# Choosing volume per atom to set the pressure of TiC (rock salt)

Question: what volume per atom gives TiC (rock salt) a pressure of 8.6 GPa, within 0.9 GPa? The runs below use BLYP as implemented in VASP. Available settings: 9.548, 10.068, 10.158, 10.508, 10.564 and 10.767 Å³. Calculations at other settings are not possible.

Run one, at 10.068 Å³: 11.1 GPa. Result so far: too high. It is known that a smaller volume means a higher pressure, which points to 10.158 Å³. That run gives 8.9 GPa. This result lies within the tolerance of the target, and I stop after two runs.